The mean nearest-neighbour distance of SrHfCu2Sb4 (P4mm) should come to 2.90 Å, within 0.01 Å. Runs with PBE in CP2K search for the pressure that gives it. Calculations can be done at 0, 2, 4 and 6 GPa and at no other settings.

First run at 4 GPa: 2.86 Å.

The value so far is too low. Since pressure usually brings the atoms closer together, the next run uses 2 GPa, which gives 2.88 Å.

From the last two runs, a straight line points to about 0.0 GPa. Running at the nearest setting, 0 GPa, gives 2.90 Å.

This is within tolerance of the target, so the search ends.